## Finding the strain along [110] under uniaxial stress that gives ZrO2 (P4_2/nmc) a chosen volume per atom

We want to find the strain along [110] under uniaxial stress at which ZrO2 (P4_2/nmc) has a volume per atom of 11.009 Å³, give or take 0.007 Å³. To get there we run PBEsol calculations in VASP 6.6.1. The settings we can run are -2.25, -1.5, -0.75 and 0 %, and those are the only ones available to us.

We begin at 0 %, which gives 11.099 Å³. Here the physics tells us where to go: stretching a crystal usually gives it more volume. Our value is too high, so we step to -1.5 % and get 11.006 Å³.

This result is close enough to the target of 11.009 Å³, which ends the search. Interpolating between the runs, the value of exactly 11.009 Å³ would sit at about -1.452 %.